### Dependence of the mean nearest-neighbour distance of BaTiO3 (cubic perovskite) on biaxial strain in the (001) plane

Target: mean nearest-neighbour distance of BaTiO3 (cubic perovskite) equal to 2.164 Å (tolerance 0.001 Å). Varied: biaxial strain in the (001) plane. Method: PBE, VASP. Calculations are available only at -0.8, 0, +0.8 and +1.6 %.

The search starts at +1.6 %, which gives 2.182 Å. Value so far: too high. Physically, stretching a crystal usually moves its atoms apart. The search therefore moves to 0 %, with the result 2.177 Å. The previous step was too small. Going further, to -0.8 %, gives 2.165 Å. This is within the tolerance, and the search ends.